# Locating the biaxial strain in the (0001) plane that yields a desired band gap for Mg2Ga3InO8 (R-3m)

This section locates the biaxial strain in the (0001) plane at which the calculated band gap of Mg2Ga3InO8 (R-3m) equals 3.285 eV, within 0.010 eV. All runs use r2SCAN in VASP. The crystal structures were relaxed beforehand with PBEsol. The accessible settings are restricted to -1.6, -0.8, 0, +0.8 and +1.6 %.

The search begins at 0 %, with a result of 3.363 eV. Too high, but a single point leaves the direction open, so a second run follows at +1.6 %. It yields 3.211 eV. The last two results, joined by a straight line, meet the target at roughly +0.82 %. At +0.8 %, the nearest setting, the calculation yields 3.291 eV. The search is complete after three runs, since this value matches the target within the tolerance.